Finding the share of Sb replaced by P that gives In4Sb3As (P-43m) its wanted density

This search asks at which share of Sb replaced by P In4Sb3As (P-43m) reaches a density of 5.01 g/cm³, within 0.03 g/cm³. VASP 6.6.1 with PBE supplies the values. Only the settings 0, 33.3, 66.7 and 100 % are available for a run, and the search stays within them.

We start at 0 % and obtain 5.37 g/cm³. The search starts at the end of the available range, but the value there is too high. As a result, every remaining candidate lies on one side, and 33.3 % comes next. It yields 5.23 g/cm³. A linear estimate gives about 86 %. Since 100 % is the nearest available setting, we run it and get 4.79 g/cm³. From a straight line through the last two points, the target lies at about 67 %. The nearest setting, 66.7 %, gives 5.03 g/cm³. That is close enough to the target of 5.01 g/cm³, and the search ends here.